The question here is which of 12 crystals of space group P-3m1 has an elastic constant C44 of 260.4 GPa, within 7.0 GPa. I calculated the elastic constant C44 for one candidate at a time with PBEsol in the unnamed plane-wave code. Earlier calculations give the volume per atom for every candidate, as shown below.

| candidate | volume per atom (Å³) |
|---|---|
| Ba2Ti3PbO9 | 12.36 |
| Y2InN3 | 13.68 |
| CuAu5Sn6 | 21.78 |
| PdPtSn2 | 19.90 |
| Zr2NbCN2 | 11.63 |
| CaMg2As2 | 22.89 |
| Sc3Sb2S | 21.76 |
| Ba2SrF6 | 18.15 |
| Hf3C2N | 11.99 |
| Sn3SeS2 | 24.53 |
| Ce2GdO3 | 14.60 |
| Ta2MoC3 | 10.68 |

Among crystals of space group P-3m1, a larger volume per atom has mostly gone with a lower elastic constant C44 in earlier results. This guided the choice of candidates.

1. A first calculation for Sc3Sb2S gave 68.1 GPa.
2. This is too low, so I turned to a crystal with a smaller volume per atom: Zr2NbCN2, whose volume per atom is 11.63 Å³. It gave 209.8 GPa.
3. To bring the value up, I chose Ta2MoC3, whose volume per atom is smaller at 10.68 Å³. Its result was 263.5 GPa.

Its value matches the target of 260.4 GPa within the tolerance, so this is the crystal I was looking for.